## A screen of crystals of space group Pmm2 for a chosen mean nearest-neighbour distance

Among 11 crystals of space group Pmm2, we look for one whose mean nearest-neighbour distance comes to 1.9843 Å, with a tolerance of 0.0400 Å. We compute the mean nearest-neighbour distance candidate by candidate, using PET-OMat-S in UPET.

Each candidate comes with a known mean atomic mass, listed in the table below.

```
candidate     mean atomic mass (u)
ZrHf2NbO8                     55.8
CsSnIBrCl                     98.8
Na2PC2N                       19.2
CuPd5Sn2                     104.1
Ag12Sn3Sb                    110.8
NbFePb2O6                     65.9
Al12CuIr3                     60.2
YSc2InN4                      43.7
Li2AsH2Cl                     21.0
Na4ZnFe3As4                   52.0
Co5Ni3Si2Ge2                  56.0
```

To choose the next candidate, I rely on earlier results for crystals of space group Pmm2: those with a higher mean atomic mass mostly have a larger mean nearest-neighbour distance.

The search opens with Al12CuIr3, which gives 2.5148 Å.

With the result above the target, we turn to a lower mean atomic mass. The candidate Li2AsH2Cl has a mean atomic mass of 21.0 u and gives 1.9567 Å.

The search stops here, after two runs, because this crystal meets the target closely enough.